# Locating the pressure that yields a desired volume per atom for Li2InSn (Heusler)

We determine the pressure at which Li2InSn (Heusler) attains a volume per atom of 17.04 Å³ to within 0.10 Å³, using LDA in SIESTA 5.4.2. Calculations are available only at 0, 2, 4, 6 and 8 GPa.

The search begins at 0 GPa, with a result of 18.35 Å³. The value obtained so far is too high. It is known that pressure lowers the volume per atom, so the search moves to 2 GPa and obtains 17.63 Å³. A straight line through the last two runs reaches the target at about 3.6 GPa. The nearest available setting, 4 GPa, gives 17.03 Å³. No further adjustment is required, as this result meets the tolerance.